The task is to find which of 11 crystals of space group R-3m has an elastic constant C12 of 24 GPa, to within 1 GPa. We work through the candidates one by one. The calculations use PBE+D3(BJ) in the unnamed plane-wave code. Earlier calculations give the volume per atom for each candidate. They are listed in the table below.

| candidate | volume per atom (Å³) |
|---|---|
| Sb2Se3 | 26.27 |
| Bi2Te2S | 30.64 |
| CdCl2 | 25.15 |
| ZnCl2 | 21.38 |
| In2Se3 | 24.93 |
| Ta2W2O11 | 15.82 |
| Sb2Te3 | 31.49 |
| Bi4Te3Se3 | 30.78 |
| Bi2Te2O | 26.75 |
| Bi2Te2Se | 31.74 |
| Bi3SbSe6 | 27.70 |

The choice was guided by earlier results for crystals of space group R-3m. In that group, those with a larger volume per atom mostly have a lower elastic constant C12.

The first candidate is Bi2Te2O. Its elastic constant C12 comes out as 44 GPa. This is too high. So we pick a crystal with a larger volume per atom: Bi2Te2Se, with 31.74 Å³. It gives 20 GPa. The last two results give a linear estimate of about 30.91 Å³ for the volume per atom. Among those left, Bi4Te3Se3 is nearest, at 30.78 Å³. It gives 22 GPa. From the last two results, a straight line suggests a volume per atom near 29.82 Å³. We take Bi2Te2S, whose volume per atom is 30.64 Å³. The result is 21 GPa. Bi2Te2S did not behave as expected. Its result is further from the target. This shows that volume per atom is not the only factor. We keep searching. Since the result is too low, we look for a smaller volume per atom. Bi3SbSe6 has 27.70 Å³. Its result is 24 GPa. That matches the target of 24 GPa within the tolerance. The search ends with this crystal.